For NaNbN2 (R-3m), the share of Na replaced by Li is sought at which its band gap comes to 2.06 eV, within 0.01 eV, by means of HSE06@PBE calculations performed with GPAW 26.7.0. The calculations start from crystal structures that had already been relaxed with PBEsol. Calculations are available only at 0, 25, 50, 75 and 100 %, so the answer can be given only in terms of these settings.

The search begins at 100 %, where the calculation yields 1.97 eV. The opening run used a setting at the limit of the range, and its value turned out to be too low. This left only one side of the range open, so the search moved on to 75 %, where the value was 2.02 eV. A linear estimate from the two latest runs gives about 55 % for the target, and the nearest available setting, 50 %, produces 2.06 eV. With this value inside the tolerance, the search is complete, having taken three runs in total.